To find where the density of TiGa3 (I4/mmm) equals 6.916 g/cm³ within 0.008 g/cm³, we vary the biaxial strain in the (001) plane and calculate each setting with PBEsol in the unnamed plane-wave code. We compute this quantity only at -0.5, 0, +0.5 and +1 %.

At 0 %, the calculation yields 7.014 g/cm³. Because stretching a crystal usually lowers its density and the present value is too high, we choose +1 % as the next setting. It gives 6.911 g/cm³. With this value inside the tolerance around the target of 6.916 g/cm³, the search concludes. Between the runs, an interpolation gives exactly 6.916 g/cm³ at roughly +0.951 %.